At which strain along [010] under uniaxial stress does the volume per atom of VPt (Pmma) come to 13.87 Å³, within 0.01 Å³? Calculations with PBEsol, performed in CP2K, are used to answer this. Calculations are available only at the following settings: -1.6, -0.8, 0, +0.8 and +1.6 %.

The starting point is 0 %. The result there is 13.81 Å³.

The value so far is too low. Since stretching a crystal usually gives it more volume, the next run uses +1.6 %, which gives 13.94 Å³.

The linear estimate based on the last two runs is approximately +0.74 %. The closest setting that can be used is +0.8 %, and it yields 13.87 Å³.

The result agrees with the target of 13.87 Å³ within the tolerance, so no further runs are needed.

A summary of the runs, arranged in the order in which they were made, is given in the following table.

| strain (%) | volume per atom (Å³) |
|---|---|
| 0 | 13.81 |
| 1.6 | 13.94 |
| 0.8 | 13.87 |